In this section I look among 13 crystals that contain lithium for one whose band gap is 1.6 eV, to within 0.2 eV. Each candidate was calculated in turn with r2SCANh, using VASP. The crystal structures used here had previously been relaxed with PBEsol. The following table shows the mean atomic mass for each candidate, known in advance.

| candidate | mean atomic mass (u) |
|---|---|
| Li4Sc2BiSbS8 (P-1) | 44.1 |
| Li4ZnCd3As4 (P-43m) | 60.8 |
| Li4TaV2BiO12 (R3) | 35.6 |
| LiBr (rock salt) | 43.4 |
| LiTaF3 (R-3) | 49.0 |
| Li4Zn3CdAs4 (P-43m) | 53.0 |
| LiAlS2 (R3m) | 24.5 |
| LiNbO3 (P2_1/c) | 29.6 |
| BaCaLi2Sb2 (P-3m1) | 72.5 |
| LiCdAs (half-Heusler) | 64.8 |
| LiHF2 (R-3m) | 11.5 |
| LiGaHg2Te4 (I-4) | 123.5 |
| RbLiS (P6_3/mmc) | 41.5 |

Among crystals that contain lithium, a higher mean atomic mass has mostly gone together with a smaller band gap in earlier results, and I let this guide my choice. I began with Li4ZnCd3As4, for which the band gap comes out as 1.2 eV. As the value is too low, I went on to Li4Zn3CdAs4, whose mean atomic mass of 53.0 u is lower. The calculation gives 1.6 eV. The search is over: this is the crystal that meets the target of 1.6 eV.